This search covers 11 crystals that contain silver. The target density is 6.5 g/cm³, with a tolerance of 0.2 g/cm³. One candidate at a time is calculated with HSE06, using the unnamed code. The table below lists the mean atomic mass of each candidate. These values are already known.

| candidate | structure | mean atomic mass (u) |
|---|---|---|
| La2GaAg3O6 | C2/m | 64 |
| Al3AgP2Te2 | P-4m2 | 63 |
| InAg2Au | P4/mmm | 132 |
| CdAg2GeSe2S2 | Fmm2 | 78 |
| AgTeCN | R3m | 65 |
| Ni4AgSn2Sb | I4/mmm | 88 |
| InAgSeS | R3m | 83 |
| Sc3AgAs2Se2 | P-4m2 | 69 |
| Zr3Al3Ag2Pd | P-62m | 75 |
| MgAg2GeSe4 | I-4 | 79 |
| In7Ag | P-6m2 | 114 |

We use a rule from earlier results for crystals that contain silver. In these crystals, the density mostly rises with the mean atomic mass. So a higher mean atomic mass points to a higher density.

1. The first crystal tried is CdAg2GeSe2S2. The result is 5.2 g/cm³.
2. The value lies below the target. So the next candidate should have a higher mean atomic mass. We take Ni4AgSn2Sb, whose mean atomic mass is 88 u. The result is 8.6 g/cm³.
3. A straight line through the last two results puts the target at a mean atomic mass of about 82 u. Among the remaining candidates, InAgSeS comes nearest, at 83 u. It gives 6.5 g/cm³.

This value is close enough to 6.5 g/cm³. The search is complete after three runs.